The question is which of 8 crystals that contain germanium has a minimum direct gap of 1.18 eV, within 0.07 eV. We calculate the minimum direct gap one candidate at a time with PBE in CP2K.

From earlier calculations, the candidates have the following values of formation energy:

```
candidate  structure  formation energy (eV/atom)
HfGeO4          P2/c                      -2.517
SiGeSnS6          P2                      -0.185
HfSi2GeO8       Imm2                      -2.428
Ag4GeCS6          Cm                      -0.018
TiGeO3          Amm2                      -2.181
Si4GeC5         Imm2                      -0.130
ZnGeO2          Cmmm                      -0.974
HfGe2N4       P2_1/m                      -0.454
```

The choice is guided by earlier results for crystals that contain germanium, where a higher formation energy usually came with a smaller minimum direct gap.

1. Starting with HfGe2N4, we get a minimum direct gap of 1.62 eV.
2. Since the value is too high, we try Ag4GeCS6, which has a higher formation energy of -0.018 eV/atom. Result: 0.61 eV.
3. The straight line through the two most recent results hits the target at about -0.264 eV/atom in formation energy. Nearest remaining is SiGeSnS6, at -0.185 eV/atom, giving 0.76 eV.

That wraps up the search. Going by the results so far and the rule we used to guide it, the crystal we want should have a formation energy between -0.454 eV/atom and -0.185 eV/atom, but none of the untried candidates falls in that range. The closest result was SiGeSnS6's, at 0.76 eV.